Among 8 films that contain indium, a crystal is sought whose ionisation energy is 5.985 eV ± 0.100 eV. Candidates are calculated one by one with PBE0 in the unnamed code. Before the calculations reported here, each structure was relaxed using PBE.

The band gap of each candidate is known from earlier calculations and is listed below.

| candidate | crystal structure | film | band gap (eV) |
|---|---|---|---|
| MgAlInO4(11-20) | R3m | 8.3 Å | 4.0 |
| ScAl2InO6(010) | P2_1/c | 7.7 Å | 3.8 |
| InAs(110) | zinc blende | 8.8 Å | 2.0 |
| Y2ScInN4(100) | I4/mmm | 7.2 Å | 1.8 |
| YScInN3(100) | Imm2 | 10.0 Å | 1.5 |
| Ga3InSb4(11-20) | R3m | 11.2 Å | 1.6 |
| In2CS(11-20) | R3m | 9.6 Å | 1.5 |
| Ga2InAs2P(11-20) | P3m1 | 10.3 Å | 2.2 |

Among films that contain indium, a larger band gap has in earlier results mostly gone with a higher ionisation energy. The choice of candidates follows this rule.

1. YScInN3(100) is calculated first. Its ionisation energy is 4.596 eV.
2. The value is below the target, which calls for a larger band gap. InAs(110), at 2.0 eV, gives 5.626 eV.
3. A straight line through the last two results puts the target at a band gap of about 2.2 eV. Of the crystals left, Ga2InAs2P(11-20) comes nearest, with 2.2 eV, and gives 5.750 eV.
4. The result falls short of the target. The next candidate has a larger band gap: ScAl2InO6(010) (3.8 eV), giving 7.300 eV.

No untried candidate has a band gap in the interval from 2.2 eV to 3.8 eV, which is where the results and the search rule put the wanted crystal. The search therefore stops here, after four runs. Of the crystals computed, Ga2InAs2P(11-20) came closest, with 5.750 eV.